Which pressure brings the band gap of MgZn2SnO4 (P-42m) to 0.662 eV, give or take 0.005 eV? The calculations below, done with WC in Quantum ESPRESSO, settle it. Structures came from an earlier relaxation with PBE. The available runs are at 0, 4, 8 and 12 GPa, and computing at any other setting was not possible.

A first run at 0 GPa yields 0.700 eV. With the first run at the end of the range already too high, the search could only move one way. Running 8 GPa gave 0.633 eV. Linearly, the last two runs point to about 4.5 GPa. I used 4 GPa, the nearest setting, and got 0.665 eV. With that, the target is met within tolerance and no further runs are needed.